Selection of a crystal from crystals that contain cerium by its mean nearest-neighbour distance

A crystal with a mean nearest-neighbour distance of 2.1838 Å, to within 0.0300 Å, is to be found among 12 crystals that contain cerium. Each candidate is calculated in turn with SevenNet-l3i5 in SevenNet. The mean atomic mass of each candidate is already known and is listed below.

| candidate | structure | mean atomic mass (u) |
|---|---|---|
| Ce2AsN | P3m1 | 92.29 |
| LaCeTa2Te2 | P4mm | 149.35 |
| CeAuSn | P6_3mc | 151.93 |
| Ce3ZrO8 | P4/mmm | 53.30 |
| CeSi | Pnma | 84.10 |
| Ce2ZrCoO6 | Fm-3m | 52.64 |
| Ce2SO2 | P-3m1 | 68.86 |
| Ce2TaPO8 | Cm | 51.68 |
| LaCeTa2Se2 | P4mm | 133.15 |
| CeZr3O8 | Pm-3m | 45.15 |
| Ce2TiO6 | P-3m1 | 47.12 |
| Ce2LuScO6 | P3m1 | 59.62 |

In the earlier results for crystals that contain cerium, the mean nearest-neighbour distance was mostly larger for crystals whose mean atomic mass is higher. This trend guided the order in which candidates were examined. Ce2SO2 is calculated first. A mean nearest-neighbour distance of 2.4861 Å is obtained. With the result too high, Ce2TiO6 is taken next, as its mean atomic mass of 47.12 u is lower. It gives 2.1819 Å. The target of 2.1838 Å is met by Ce2TiO6, with 2.1819 Å.